Calculations with PET-MAD-S 1.6 in UPET 0.3.1, done one candidate at a time, are used to find which of 10 crystals of three elements has a transverse speed of sound of 1.02 km/s within 0.10 km/s. Known values of the volume per atom from earlier calculations are collected for all candidates here.

<table>
<tr><th>candidate</th><th>volume per atom (Å³)</th></tr>
<tr><td>GaBP2 (R3m)</td><td>15.723</td></tr>
<tr><td>Al2In3P5 (R3m)</td><td>23.560</td></tr>
<tr><td>PtSnS4 (Imma)</td><td>22.405</td></tr>
<tr><td>Pb6Te5Se (P2/m)</td><td>34.221</td></tr>
<tr><td>Zr3Nb5Si8 (Pm)</td><td>16.053</td></tr>
<tr><td>AgBO2 (I-42d)</td><td>9.225</td></tr>
<tr><td>ZrCuN2 (P3m1)</td><td>11.795</td></tr>
<tr><td>CsSbSe2 (P2/c)</td><td>39.971</td></tr>
<tr><td>NaSbN2 (I-42d)</td><td>15.565</td></tr>
<tr><td>BaZrO3 (cubic perovskite)</td><td>14.842</td></tr>
</table>

Among crystals of three elements, a larger volume per atom has mostly gone with a lower transverse speed of sound in earlier results, and the search uses this to choose. The first candidate is Al2In3P5, with a transverse speed of sound of 3.02 km/s. Too high a value calls for a larger volume per atom. The candidate CsSbSe2, with 39.971 Å³, is calculated next and gives 0.96 km/s. This is the crystal the search was looking for, found after two runs.